## A minimum direct gap to order: choosing from crystals that contain aluminium

The task: find among 11 crystals that contain aluminium one whose minimum direct gap is 4.358 eV, within 0.100 eV. I worked through the candidates one at a time with G0W0@r2SCAN in VASP. The geometries were relaxed beforehand, using HSE06.

For every candidate, the mean atomic mass is already known:

| candidate | structure | mean atomic mass (u) |
|---|---|---|
| Al4HgAs4Se | R3m | 68.72 |
| Al4Sb2AsP | Cm | 57.17 |
| AlSb | zinc blende | 74.37 |
| La2ScAlO6 | C2/m | 44.58 |
| BaHfAl2O6 | R32 | 46.58 |
| LaAlAu2O4 | C2/m | 77.98 |
| Sc3Al4GaN8 | Cm | 26.54 |
| Al2CuAsSe2 | I-4m2 | 58.40 |
| MgAl4As4Se | R3m | 51.09 |
| NbAlO4 | P2_12_12 | 30.65 |
| BaZrAl2O6 | R32 | 37.85 |

Among crystals that contain aluminium, earlier results suggest that a higher mean atomic mass mostly goes with a smaller minimum direct gap. That gave me a way to choose. First up is AlSb, with a minimum direct gap of 2.534 eV. Since the value is too low, I chose MgAl4As4Se, with a mean atomic mass of 51.09 u, which is lower. The result is 2.842 eV. Falling short of the target, I turned to a crystal with a lower mean atomic mass, NbAlO4 at 30.65 u. It gives 4.351 eV. That meets the target of 4.358 eV, so this crystal is the one.